We search 13 crystals of space group Pmmm for a density of states near the Fermi level of 0.17 states/eV per atom, allowing 0.02 states/eV per atom either way. One candidate at a time, the density of states near the Fermi level is calculated with PBE in CP2K 2026.2. The atomic positions and cell shapes were relaxed in advance, using r2SCAN.

We already know the mean atomic mass of all candidates, as the following table shows.

| candidate | mean atomic mass (u) |
|---|---|
| Hg3SnTe2Se2 | 142 |
| ZrHf2RuN4 | 76 |
| HfTi2V2Si3 | 58 |
| Ti2V2PdSi3 | 49 |
| Cd3SnTe2Se2 | 109 |
| Ti2NbVSi4 | 44 |
| Ti3NbSi4 | 44 |
| HfTi3Si4 | 54 |
| MgZnHg2O4 | 69 |
| HfTi2NbSi4 | 60 |
| ZrTi3Si4 | 43 |
| TiAl2W | 71 |
| Ti2V2Si3Ge | 44 |

For crystals of space group Pmmm, earlier results point to an opposite trend: a higher mean atomic mass mostly means a lower density of states near the Fermi level. That trend guides our choice.

We begin with Ti2NbVSi4, which gives 0.57 states/eV per atom. The value lies above the target, so we turn to ZrHf2RuN4, whose mean atomic mass of 76 u is higher. It comes out at 0.34 states/eV per atom. Joining the last two results with a straight line points to a mean atomic mass of about 100 u. Among the remaining crystals, Cd3SnTe2Se2 is closest with 109 u. It yields 0.16 states/eV per atom. This is the crystal that meets the target, found after three runs.